# Screening crystals that contain indium for a target band gap

The target is a band gap of 1.7 eV, within 0.1 eV. There are 15 crystals that contain indium to choose from. Each is calculated in turn with LAK in VASP 6.6.1. The structures used here were relaxed with LDA before these calculations were made.

The mean atomic mass is known for all candidates. It is listed below.

| candidate | structure | mean atomic mass (u) |
|---|---|---|
| Al3In3Sb5P | P3m1 | 88.8 |
| Sc2AlInO6 | R3 | 32.8 |
| AlGa2InSb4 | Cm | 96.0 |
| ScIn3O6 | R3 | 48.5 |
| Ga4InN5 | R3m | 46.4 |
| GaIn3As4 | P-43m | 89.2 |
| Sc6InN7 | Immm | 34.5 |
| Al2GaIn3N6 | P31m | 46.0 |
| Sc4InN5 | R-3m | 36.5 |
| YScInN3 | C2/m | 48.5 |
| AlInO3 | R3c | 38.0 |
| AlGaIn4P3N3 | P3m1 | 57.6 |
| GaInN2 | P3m1 | 53.1 |
| AlIn5As6 | P3m1 | 87.6 |
| In3Cu3Sb2 | Pmm2 | 97.3 |

Earlier results for crystals that contain indium show a trend. Those with a higher mean atomic mass mostly have a smaller band gap. We use this to guide the choice. We start with Al3In3Sb5P, which gives 0.2 eV. The value falls short of the target. AlGaIn4P3N3, whose mean atomic mass is lower at 57.6 u, is calculated next. It gives 0.0 eV. This goes against the rule of thumb. AlGaIn4P3N3 moved the result away from the target, so other factors besides the mean atomic mass matter. The search continues. Since the value is too low, we move to a lower mean atomic mass. The candidate is Sc2AlInO6 (32.8 u), which gives 4.7 eV. The value exceeds the target. GaInN2, whose mean atomic mass is higher at 53.1 u, is calculated next. It gives 1.2 eV. This is under the target. Next is Al2GaIn3N6, with a lower mean atomic mass of 46.0 u. The result is 1.6 eV. This crystal meets the target. The search took five runs.